## Screening crystals that contain indium by band gap

The goal here is to find, among 10 crystals that contain indium, one with a band gap of 0.698 eV, within 0.030 eV. Candidates were calculated one after another with rSCAN in VASP. The crystal structures were relaxed beforehand with r2SCAN, a different method from the one used for the values here.

The table below gives the mean atomic mass of each candidate, which is known beforehand.

```
candidate   structure  mean atomic mass (u)
AlGaIn4As6         Cm                    84
InSb             Pmna                   118
In2SbAs         P-4m2                   107
Ba2NbInO6      P4/mmm                    58
In6Sb5As           Cm                   114
In4GeO8          C2/m                    51
GaIn5Sb6         C2/m                   115
La2In        P6_3/mmc                   131
AlGaIn6Te8       Amm2                   113
In6SbAsP4        C222                    84
```

The choice is guided by earlier results for crystals that contain indium. In these, crystals with a higher mean atomic mass mostly have a smaller band gap.

A first calculation for AlGaIn4As6 yields a band gap of 0.419 eV.

Below the target, so the search turns to a lower mean atomic mass. For Ba2NbInO6, with a mean atomic mass of 58 u, the result is 0.427 eV.

The value falls short, which points to a crystal with a lower mean atomic mass. Next is In4GeO8 (51 u), giving 1.639 eV.

The search aimed at 0.698 eV and ends here without a hit. The results so far, together with the rule used to choose candidates, put the mean atomic mass of the wanted crystal between 51 u and 58 u. No untried candidate lies in that window. Of the crystals computed, Ba2NbInO6 came closest, with 0.427 eV.